## Search for the strain along [1-100] under uniaxial stress that gives Te (P3_121) the wanted uniaxial stress

The aim is to find the strain along [1-100] under uniaxial stress at which Te (P3_121) has a uniaxial stress of 0.3 GPa (within 0.1 GPa), using PBE+D3(BJ) calculations carried out with ABINIT 10.8.3. Only the settings -2, -1, +1 and +2 % were accessible in the calculations.

Starting at -1 %, the calculation yields -0.3 GPa. It is known that more stretching needs more tensile stress. With the current value too low, +1 % is chosen next and yields 0.3 GPa. Since this is within the tolerance, no further runs are needed, and the search is complete after two runs.